At which biaxial strain in the (0001) plane does the volume per atom of Ga4InSb5 (R3m) come to 30.378 Å³, within 0.090 Å³? Calculations with PBEsol, performed in VASP, are used to answer this. Calculations are available only at the following settings: -2, -1, 0, +1 and +2 %.

The search begins at 0 %, which gives 29.756 Å³.

At this stage the result is too low. It is known that stretching a crystal usually gives it more volume. The search therefore moves to +2 %, where the value is 30.620 Å³.

Using a linear estimate from the last two runs, the target lies at about +1.4 %. The nearest available setting, +1 %, gives 30.180 Å³.

The search ends without a setting that satisfies the tolerance. Between the adjacent settings +1 % and +2 % the result crosses 30.378 Å³, but neither value is close enough. Of the two, +1 % comes closest with 30.180 Å³. Interpolating linearly, the target would be reached at about +1.4 %.

All runs discussed in the preceding text are summarized in the table below, in order of execution.

```json
[
  {"strain (%)": 0, "volume per atom (Å³)": 29.756},
  {"strain (%)": 2, "volume per atom (Å³)": 30.620},
  {"strain (%)": 1, "volume per atom (Å³)": 30.180}
]
```